At which biaxial strain in its plane does the band gap of BiSbTeSe2 (single layer) reach 0.714 eV, within 0.008 eV? We answer this with LDA calculations in GPAW 26.7.0. The setting must come from the list 0, +0.75, +1.5 and +2.25 %, as these are the only values at which a run is possible.

We begin at 0 % and obtain 0.825 eV. With the first run at the outermost setting and its value too high, all remaining settings lie on a single side. The calculation therefore continues with +1.5 %, which yields 0.720 eV. Here the result reaches the target of 0.714 eV within the tolerance, and the search ends.